To find a crystal among 14 crystals of four elements with a density of 6.0 g/cm³ to within 0.2 g/cm³, sequential PBE+U calculations were carried out in SIESTA. The table below gives the known mean atomic mass of each candidate.

<table>
<tr><th>candidate</th><th>mean atomic mass (u)</th></tr>
<tr><td>CaZnSi2O6 (C2/c)</td><td>25.76</td></tr>
<tr><td>Cs2NaFeF6 (Fm-3m)</td><td>45.86</td></tr>
<tr><td>SrCaSn2O6 (Imm2)</td><td>46.11</td></tr>
<tr><td>CsVMo2O8 (P-3m1)</td><td>41.98</td></tr>
<tr><td>InAgW2O8 (P2)</td><td>59.86</td></tr>
<tr><td>RbKNiF6 (F-43m)</td><td>33.03</td></tr>
<tr><td>Sr3ZrTi2O9 (P4/mmm)</td><td>39.59</td></tr>
<tr><td>VCdBiO6 (P-1)</td><td>52.04</td></tr>
<tr><td>HfTiPb2O6 (Amm2)</td><td>73.68</td></tr>
<tr><td>Mg2CrSO8 (Amm2)</td><td>21.72</td></tr>
<tr><td>Ge2SnS2O4 (P1)</td><td>43.57</td></tr>
<tr><td>MgTi2CdO6 (R3)</td><td>32.84</td></tr>
<tr><td>LiCoSeO (R3m)</td><td>40.21</td></tr>
<tr><td>Hf2TiPb3O9 (P3m1)</td><td>78.03</td></tr>
</table>

Earlier results for crystals of four elements showed that those with a higher mean atomic mass mostly had a higher density. This trend guided the choice of candidates.

1. The calculation for CsVMo2O8, the first candidate, yielded 3.7 g/cm³.
2. To raise the result, we selected VCdBiO6, whose mean atomic mass of 52.04 u was higher, and obtained 6.1 g/cm³.

The candidate VCdBiO6 met the target of 6.0 g/cm³ with 6.1 g/cm³, after two runs.